For GaInP2 (R3m), we searched for the share of P replaced by Sb at which the lattice parameter a equals 4.442 Å to within 0.030 Å, using PBE as implemented in CP2K. Runs could be performed only at 0, 25, 50, 75 and 100 %.

The search begins at 0 %, with a result of 4.066 Å. Because the first run was made at an extreme setting and its value came out too low, the search can move in one direction only. With 25 %, the result is 4.200 Å.

Fitting a straight line to the last two points gives an estimate of about 70 %. The next run is at the nearest available setting, 75 %, and gives 4.446 Å. This is within the tolerance of the target, and the search ends here.